PBEsol calculations with VASP locate the share of Sn replaced by Si giving Ca3SnO (Pm-3m) a mean nearest-neighbour distance of 2.5710 Å (tolerance 0.0030 Å). Calculations are available only at 0, 25, 50, 75 and 100 %.

At 50 %, the result is 2.5529 Å. Too low, but the trend is not yet known. A second run at 75 % yields 2.5379 Å. A straight line through the last two runs reaches the target at about 20 %. The nearest available setting, 25 %, gives 2.5707 Å. The target is reached at 25 %, with 2.5707 Å.